### Looking among crystals of the NiAs type for a set density

Aim: among 12 crystals of the NiAs type, find one with a density of 2.28 g/cm³, within 0.30 g/cm³. Candidates are calculated one by one with LDA in VASP.

The table lists the mean atomic mass of each candidate, which is already known.

```
candidate  mean atomic mass (u)
TiAs                      61.39
NaH                       12.00
CuI                       95.22
RbBr                      82.69
LiCl                      21.20
KI                        83.00
LiH                        3.97
BaTe                     132.47
InCu                      89.18
KCl                       37.27
RhBi                     155.94
SrO                       51.81
```

In earlier results for crystals of the NiAs type, the density was mostly higher where the mean atomic mass was higher. This rule, limited to crystals of the NiAs type, informs the selection.

First candidate: LiH. It gives 0.87 g/cm³.

That is too low, so next comes a crystal with a higher mean atomic mass: LiCl, at 21.20 u. It gives 2.31 g/cm³.

That result meets the target of 2.28 g/cm³, and the search stops after two runs.